Selection of a crystal by minimum direct gap from crystals that contain zinc

Which of 10 crystals that contain zinc has a minimum direct gap of 1.687 eV, within 0.080 eV? We calculated the minimum direct gap with LDA in SIESTA, one candidate at a time. All structures used here were relaxed beforehand with PBE.

Below, each candidate is listed together with its known mean atomic mass.

```
candidate	mean atomic mass (u)
ZnBeO2 (I-42d)	26.60
Zn4SeS3 (Cm)	54.58
MgZn4S5 (R3m)	44.61
ZnCdSn2O6 (R3)	51.12
Mg2Zn3O5 (R-3m)	32.47
MgHf2ZnO6 (Pmc2_1)	54.27
MgZnO2 (Amm2)	30.42
Mg3ZnO4 (Pm-3m)	25.29
Zn5TeSe4 (I-4m2)	77.04
MgZnO2 (P3m1)	30.42
```

The choice of candidates was guided by earlier results for crystals that contain zinc, in which a higher mean atomic mass mostly goes with a smaller minimum direct gap.

The first candidate, Zn5TeSe4, gives a minimum direct gap of 0.834 eV. As the result falls short of the target, we turned to a crystal with a lower mean atomic mass, namely Zn4SeS3 (54.58 u), which yields 1.676 eV. This agrees with the target of 1.687 eV within the tolerance, so this crystal is the one sought, identified after two runs.